Among 12 crystals of space group P-4, we seek one with a mean nearest-neighbour distance of 2.60 Å within 0.03 Å. The mean nearest-neighbour distance is calculated for one candidate at a time with r2SCAN in VASP 6.6.1.

The candidates and their known mean atomic mass are listed as follows.

```
candidate   mean atomic mass (u)
TlCuSeS                     94.7
Zn4Si3GeN8                  33.2
Zr3Si5C8                    31.9
Ta3Si5C8                    48.7
ZnSiAsP                     49.8
ZrSnSe2S2                   72.0
AlCuTeS                     62.5
AlCuSeS                     50.4
GaCuSeS                     61.1
CdPbAsP                    106.4
InCuSeS                     72.3
ZnSnSbAs                    95.2
```

As earlier results for crystals of space group P-4 show, candidates whose mean atomic mass is higher usually have a mean nearest-neighbour distance that is larger as well. The search is steered by this trend. The first candidate is Zr3Si5C8, with a calculated mean nearest-neighbour distance of 1.96 Å. With the result too low, TlCuSeS is selected for its higher mean atomic mass (94.7 u). Its calculated value is 2.41 Å. This result is too low, so a crystal with a higher mean atomic mass is chosen next: CdPbAsP, with a mean atomic mass of 106.4 u. It gives 2.62 Å. Its result meets the target of 2.60 Å, so this is the crystal that was looked for.